Looking through crystals of two elements for the target mean nearest-neighbour distance

Task: among 10 crystals of two elements, locate one whose mean nearest-neighbour distance lies within 0.030 Å of 1.778 Å. Each candidate gets its own PET-OMAD-S calculation in UPET 0.3.1.

We already have the mean atomic mass of each candidate, listed here:

| candidate | structure | mean atomic mass (u) |
|---|---|---|
| Al2Ru | I4/mmm | 51.7 |
| Ti2W3 | C2/m | 129.5 |
| Al2O3 | C2/c | 20.4 |
| GaS | I4/mcm | 50.9 |
| Al2Cu | I4/mcm | 39.2 |
| CaF2 | Pnnm | 26.0 |
| Sr2N | R-3m | 63.1 |
| VN | rock salt | 32.5 |
| TaGe | rock salt | 126.8 |
| CuAg3 | Cu3Au type | 96.8 |

Among crystals of two elements, a higher mean atomic mass mostly goes with a larger mean nearest-neighbour distance, according to earlier results. The search uses this to pick candidates. Starting candidate TaGe. Result: 2.598 Å. Since the value is too high, we try Al2O3, which has a lower mean atomic mass (20.4 u). Result: 1.792 Å. The result meets the target of 1.778 Å, so this crystal is the answer.